Using share of Sb replaced by As to steer ScSbTeSe2 (R3m) toward a chosen volume per atom

At which share of Sb replaced by As does the volume per atom of ScSbTeSe2 (R3m) reach 26.32 Å³, within 0.10 Å³? We answer this with r2SCAN+D3(BJ) calculations in VASP 6.6.1. The settings available for the runs are 0, 25, 50, 75 and 100 %, and no others.

Run one is at 75 %. It gives 25.43 Å³.

That is too low. One run does not show which way to go, so a second run follows at 100 %. It gives 24.78 Å³.

A linear estimate based on the last two runs gives 41 %. Next is 50 %, the closest available setting, with a result of 26.06 Å³.

The last step went the right way but not far enough, so we go further, to 25 %. It gives 26.64 Å³.

The search stops here. The results for 25 % and 50 %, adjacent settings, enclose the target of 26.32 Å³, but neither is close enough. We record 50 %, with 26.06 Å³, as the closest, and estimate by linear interpolation that the target would be reached at about 39 %.